This section searches 10 crystals that contain chlorine for a formation energy of -1.73 eV/atom within 0.05 eV/atom. Each candidate is calculated in turn with PBE+D3(BJ) in GPAW 26.7.0. Each candidate comes with a known mean atomic mass, collected in the table below.

| candidate | mean atomic mass (u) |
|---|---|
| TaMoAs2Cl2 (Cm) | 82.94 |
| AgBiSCl2 (Cmcm) | 83.96 |
| BiSbCl8 (Immm) | 61.43 |
| TaBiAs2Cl2 (P-6m2) | 101.78 |
| HfTiCl8 (P2) | 51.00 |
| VSbCl8 (Cmmm) | 45.63 |
| TaBiCl8 (P2) | 67.35 |
| Cs2Ag2Br3Cl3 (Fmm2) | 82.76 |
| Zn3Bi2S2Cl8 (C2/m) | 64.12 |
| V2BrClO2 (Pmm2) | 41.54 |

Earlier results establish a rule that holds for crystals that contain chlorine: the mean atomic mass and the formation energy mostly rise together. This rule steers the search. We calculate TaBiAs2Cl2 first and obtain -0.15 eV/atom. This is too high, so we turn to a crystal with a lower mean atomic mass: V2BrClO2, with 41.54 u, which gives -1.73 eV/atom. With this value within the tolerance, the search has found its crystal after two runs.